# Finding the biaxial strain in the (001) plane that gives CaNb2O6 (P4_2/mnm) a set mean nearest-neighbour distance

Find, with PBEsol in VASP, the biaxial strain in the (001) plane that gives CaNb2O6 (P4_2/mnm) a mean nearest-neighbour distance of 1.9697 Å within 0.0020 Å. Runs can be made at -3.6, -2.4, -1.2 and 0 % only.

Start at 0 %, which gives 2.0152 Å. The value is too high. Since stretching a crystal usually moves its atoms apart, the next setting is -2.4 %, which gives 1.9831 Å.

A straight line through the last two runs reaches the target near -3.4 %. The nearest available setting, -3.6 %, gives 1.9688 Å. This matches 1.9697 Å within the tolerance. The search ends after three runs.